Target: an elastic constant C13 of 23.69 GPa, within 0.40 GPa. The candidates are 8 crystals that contain tellurium. We run bond-order calculations in LAMMPS 22 Jul 2025, one crystal after another. Earlier calculations cover the mean nearest-neighbour distance of each candidate. The values are collected in this table.

| candidate | mean nearest-neighbour distance (Å) |
|---|---|
| Cd5Te4Se (R3m) | 2.744 |
| ZnTe (wurtzite) | 2.611 |
| Zn4CdTe5 (R3m) | 2.625 |
| Cd2TeSe (P3m1) | 2.663 |
| Cd2TeSe (R3m) | 2.662 |
| ZnCdTe2 (P3m1) | 2.667 |
| CdTe (wurtzite) | 2.808 |
| ZnCd4Te5 (R3m) | 2.745 |

For crystals that contain tellurium, earlier results link mean nearest-neighbour distance and elastic constant C13. As the mean nearest-neighbour distance rises, the elastic constant C13 usually falls. The choice follows that link.

For Cd2TeSe (P3m1), the first candidate, we get 28.02 GPa.

Since the value is too high, we look for a larger mean nearest-neighbour distance. Cd5Te4Se has 2.744 Å. It gives 25.39 GPa.

From a linear estimate, the target sits at a mean nearest-neighbour distance of about 2.796 Å. CdTe (2.808 Å) is the closest candidate left. We get 23.81 GPa.

This is the crystal the search was after. It took three runs to find it.